Among 9 crystals that contain oxygen, we look for an electronic permittivity of 5.2. Anything within 0.1 will do. The electronic permittivity comes from PBEsol calculations in Quantum ESPRESSO 7.5, done for one candidate after another.

The table below lists the band gap for each candidate. These values come from earlier calculations.

| candidate | structure | band gap (eV) |
|---|---|---|
| Ba3ZrHf2O9 | P4/mmm | 3.298 |
| GeO2 | P3_121 | 3.376 |
| GeSnO4 | I-4m2 | 1.289 |
| Ca6ZrO8 | Fm-3m | 4.004 |
| HfSnO4 | P-4m2 | 1.882 |
| PbTiO3 | Amm2 | 1.919 |
| SrCu2O2 | I4_1/amd | 1.700 |
| Al3NO3 | R-3m | 4.126 |
| NaTaO3 | Pnma | 2.685 |

We can use a trend seen in crystals that contain oxygen. Those with a larger band gap mostly have a lower electronic permittivity.

Our first calculation is for Ca6ZrO8. It gives 3.7.

To bring the value up, the next candidate has a smaller band gap: NaTaO3 (2.685 eV). The result is 5.3.

That is our crystal. In total we made two runs.